Among 13 crystals of space group Imm2, we look for one whose volume per atom is 12.930 Å³, give or take 0.900 Å³, using PBEsol in the unnamed plane-wave code to calculate one candidate after another. For each candidate, the table below gives its mean atomic mass, which is known beforehand.

```
candidate,mean atomic mass (u)
Ba3In2Se3O3,84
Cd4HgTe5,129
MgHg2S3,87
TaPd3Rh5,113
Na5LiC6,16
Ta2CN,97
NaLi3Cu4O4,30
Ge4Sn,82
CuSiO3,28
Si2SnPbC2,68
SiSn,73
Hf2Ti2NbC4N,61
GaIn2Bi3,154
```

Within crystals of space group Imm2, earlier results link a higher mean atomic mass to a larger volume per atom in most cases. That link steers the choice. For Ge4Sn, the first candidate, the result is 25.059 Å³. The result lies above the target. We move to a crystal with a lower mean atomic mass, CuSiO3 (28 u), and get 8.626 Å³. The last two results, taken along a straight line, suggest a mean atomic mass of about 42 u. Among the remaining candidates, NaLi3Cu4O4 with 30 u lies closest. Its result is 12.321 Å³. The value lies within the tolerance, which makes this crystal the answer to the search.